Which of 14 crystals that contain titanium gives a bulk modulus of 132.1 GPa? We accept results within 4.0 GPa. Calculations use MACE-MPA-0 in MACE, one candidate at a time.

We already have volumes per atom for all candidates from earlier calculations. They are listed below.

| candidate | structure | volume per atom (Å³) |
|---|---|---|
| Ti3Cd2O8 | R-3m | 13.275 |
| Hf2Ti2VN5 | I4/mmm | 10.460 |
| Ca2ZrTiO6 | P4/mmm | 13.068 |
| Ba3HfTi2O9 | Cmm2 | 13.935 |
| KHf2TiO6 | C2/m | 15.311 |
| Ti2In | P6_3/mmc | 18.515 |
| TiAl3Ru4 | Im-3m | 13.931 |
| TiGa | P4/mmm | 15.708 |
| TiMo2 | cubic Laves | 16.683 |
| TiSiSn2O8 | Cmm2 | 10.812 |
| Ti2Al3C4 | P6_3/mmc | 10.911 |
| TiNbV2O8 | P2/m | 11.115 |
| TiAl2Ru3 | P4/mmm | 13.923 |
| TiTaAl2 | Pmmm | 16.304 |

The choice is guided by earlier results for crystals that contain titanium. They show that a larger volume per atom mostly comes with a lower bulk modulus.

The search begins with TiGa, which gives 122.2 GPa. Since the value is too low, we look for a smaller volume per atom. KHf2TiO6 has 15.311 Å³. It gives 86.7 GPa. Against expectation, KHf2TiO6 lands further from the target. Other factors besides the volume per atom play a role. Since the value is too low, we look for a smaller volume per atom. Ca2ZrTiO6 has 13.068 Å³. It gives 169.0 GPa. From a linear estimate, the target sits at a volume per atom of about 14.074 Å³. Ba3HfTi2O9 (13.935 Å³) is the closest candidate left. We get 130.1 GPa. This is the crystal the search was after. It took four runs to find it.